Using PET-MAD-S 1.6 in UPET, the density is calculated for candidates from 12 crystals that contain fluorine in turn until one lies within 0.20 g/cm³ of 3.03 g/cm³.

Each candidate's mean atomic mass is known beforehand and is given in the table below.

```
candidate          mean atomic mass (u)
K2YTe2F (Cmmm)                    73.55
PdF2 (P4_2/mnm)                   48.14
SrMgF4 (P4/mmm)                   31.32
BaF2 (fluorite)                   58.44
Hg2AsF (P-6m2)                   123.78
HfTeF2 (P4/mmm)                   86.02
Re2N3F3 (C2)                      58.93
PbBrF (P4/nmm)                   102.03
K3Mg2CdF9 (P-3m1)                 29.95
Cs2CdHgF6 (Fm-3m)                 69.28
MgZnH3F (Amm2)                    18.62
CuSnPF (P4/mmm)                   58.06
```

Earlier results for crystals that contain fluorine show that those with a higher mean atomic mass mostly have a higher density. This guides the choice of the next candidate.

The search starts with BaF2, which gives 4.91 g/cm³.

The result is too high, so the next candidate has a lower mean atomic mass: SrMgF4, at 31.32 u. It gives 4.01 g/cm³.

To bring the value down, MgZnH3F is calculated next, with a lower mean atomic mass of 18.62 u. It yields 3.13 g/cm³.

With this result the target of 3.03 g/cm³ is met, and the search stops after three runs.